## Which of the crystals of space group Pm-3m has the wanted formation energy

Out of 15 crystals of space group Pm-3m, we want the one with a formation energy of -1.06 eV/atom, within 0.06 eV/atom. Calculations use LDA in GPAW and treat one candidate at a time.

The mean nearest-neighbour distance of every candidate is already known from previous calculations. The values are collected here:

| candidate | mean nearest-neighbour distance (Å) |
|---|---|
| Zr3NbC4 | 2.29 |
| Sc4SbAs3 | 2.73 |
| Ti3InN4 | 2.15 |
| TaV3C4 | 2.10 |
| Hg3PbF8 | 2.39 |
| Y4PS3 | 2.72 |
| Ti3NiSi8 | 2.32 |
| Sc3InC | 2.41 |
| Ca3PbO | 2.56 |
| Sc3AgN | 2.34 |
| YRh3B | 2.23 |
| TaNb3C4 | 2.21 |
| HfTi3CN3 | 2.14 |
| Zr4PN3 | 2.36 |
| Y4P3S | 2.76 |

Among crystals of space group Pm-3m, a larger mean nearest-neighbour distance has so far mostly gone with a lower formation energy. This guides the choice of the next candidate.

For Zr3NbC4, the first crystal we calculate, the formation energy is -0.89 eV/atom. The value exceeds the target, so Zr4PN3, with a larger mean nearest-neighbour distance of 2.36 Å, comes next and gives -1.68 eV/atom. A straight line through the last two results puts the target at a mean nearest-neighbour distance of about 2.31 Å. Of the crystals left, Ti3NiSi8 comes nearest (2.32 Å), and it gives -0.19 eV/atom. Drawing a straight line through the last two results, we expect the target at a mean nearest-neighbour distance of roughly 2.34 Å. We take Sc3AgN (2.34 Å) and obtain -1.09 eV/atom. That makes it the crystal we set out to find.